The question addressed by these r2SCAN+D3(BJ) calculations in GPAW is at which biaxial strain in the (0001) plane the effective hole mass of GaInSe2 (P3m1) equals 0.241 mₑ, within a tolerance of 0.005 mₑ. Runs can be performed at -0.75, 0, +0.75 and +1.5 %, and at no settings in between.

The search begins at 0 %, with a result of 0.300 mₑ. This is too high, and a single run does not show which direction to go, so a second run is made at -0.75 %. It gives 0.334 mₑ. A linear estimate from the last two results places the target near +1.30 %, so the next run is at +1.5 %, the closest available setting. It yields 0.243 mₑ. The value is close enough to the target, and the search ends after three runs.